# Search among crystals of four elements for a given electronic permittivity

Goal: find which of 12 crystals of four elements has an electronic permittivity of 5.43, within 0.10. The electronic permittivity is calculated for one candidate at a time with r2SCAN in the unnamed code.

Earlier calculations give the minimum direct gap of every candidate:

```
candidate           minimum direct gap (eV)
ScAl2InO6 (Cm)                          4.0
Mg2Zn2CdSe5 (Imm2)                      2.0
CaMgSi2O6 (C2/c)                        6.0
Mg2SiGeN4 (Pc)                          4.3
LaYAl2O6 (R32)                          5.1
La2MgSiO6 (R-3)                         4.6
BeCd2Se2S (I-4m2)                       1.7
Ca2SiGeO6 (Fm-3m)                       3.0
Sc2TaNbO8 (P2)                          4.2
TaCuAg2Te4 (P-42m)                      1.8
NaZn2AlTe4 (I-42m)                      1.7
Mg2Cd2Te3Se (C2)                        2.0
```

For crystals of four elements, earlier calculations found a lower electronic permittivity mostly where the minimum direct gap is larger. The next candidate is picked on that basis.

First candidate: ScAl2InO6, with an electronic permittivity of 3.71. That is below the target, so the next candidate should have a smaller minimum direct gap: Mg2Zn2CdSe5, whose minimum direct gap is 2.0 eV. It gives 5.43. Close enough to 5.43, so this crystal is the one looked for.